## Search over strain along [001] under uniaxial stress for a target transverse strain of Ga2O3 (C2/m)

At which strain along [001] under uniaxial stress does the transverse strain of Ga2O3 (C2/m) reach −0.665 %, within 0.070 %? MACE-MPA-0 calculations in MACE 0.3.16 are used to find out. The accessible settings are limited to -2.4, -1.2, +1.2 and +2.4 %.

Starting from −1.2 % gives 0.351 %. The value so far is too high. Since a crystal that is stretched in one direction usually shrinks across it, the next run uses +2.4 %, which gives −0.688 %. This meets the target within the tolerance, which ends the search. Interpolation between the runs puts the exact value of −0.665 % at about +2.32 %.